### Band gap of SiGe5N8 (Pm) as a function of biaxial strain in the (001) plane

For SiGe5N8 (Pm), we look for the biaxial strain in the (001) plane that brings the band gap to 3.508 eV, to within 0.020 eV, using LAK calculations in VASP 6.6.1. Structure relaxation was done separately, with r2SCAN, ahead of the calculations reported here. For this, the options are -3, -1.5, 0, +1.5 and +3 %, with nothing outside that list.

First up is 0 %, giving 3.374 eV. This is too low, and the right direction is not yet known. At -3 %, the second run gives 3.563 eV.

A straight line through the last two runs reaches the target at about -2.1 %. The nearest available setting is -1.5 %, which gives 3.503 eV. Close enough to 3.508 eV, so no further runs are needed.